## A search among crystals that contain tin for a chosen shear modulus

Among 12 crystals that contain tin, I wanted to find one with a shear modulus of 135.6 GPa, allowing 3.0 GPa. Rather than calculating all of them, I computed the shear modulus with rigid-ion Morse in LAMMPS for one candidate after another. From earlier calculations, the volume per atom of each candidate is already known. I list these values in the following table.

| candidate | structure | volume per atom (Å³) |
|---|---|---|
| Ba7CaSn8O24 | Pm-3m | 13.90 |
| SiGe2SnO8 | P-1 | 9.73 |
| Mg2SnO4 | Imma | 11.63 |
| Ba3ZrTiSnO9 | Amm2 | 13.87 |
| TiSi2Ge4SnO16 | Pmm2 | 9.58 |
| Si2GeSnO8 | C2/m | 9.44 |
| Sr2TiSnO6 | P4/mmm | 12.75 |
| CrCuSn2O6 | R3 | 10.87 |
| Sr4GeSnO8 | C2/m | 14.02 |
| Sr2ZrSnO6 | Amm2 | 13.95 |
| SnSiO4 | Cmmm | 10.08 |
| Zr2SiSnO8 | P-1 | 11.40 |

Earlier results for crystals that contain tin show that those with a larger volume per atom mostly have a lower shear modulus. I use this to guide the choice of the next candidate.

For Sr4GeSnO8, the first candidate, I obtain 59.7 GPa.

This is too low, so I turned to a crystal with a smaller volume per atom: Si2GeSnO8, whose volume per atom is 9.44 Å³. It gives 134.2 GPa.

With this, I have found the crystal sought. The search took two runs.